**Finding the biaxial strain in the (001) plane that gives AlGaIn2N4 (I-4) a prescribed density**

For AlGaIn2N4 (I-4), the density depends on the biaxial strain in the (001) plane. The aim is to find the setting that gives 5.94 g/cm³ within a tolerance of 0.01 g/cm³, and SevenNet-0+D3(BJ) calculations in SevenNet 0.13.0 are used for this. The settings at which a calculation may be performed are restricted to -1.5, 0, +1.5 and +3 %.

The search is begun at 0 %, where 6.03 g/cm³ is found. It is known that stretching a crystal usually lowers its density. With the current value too high, the setting is therefore moved to +3 %, and 5.94 g/cm³ is obtained. The target of 5.94 g/cm³ is thus met within the tolerance, and the search is complete after two runs.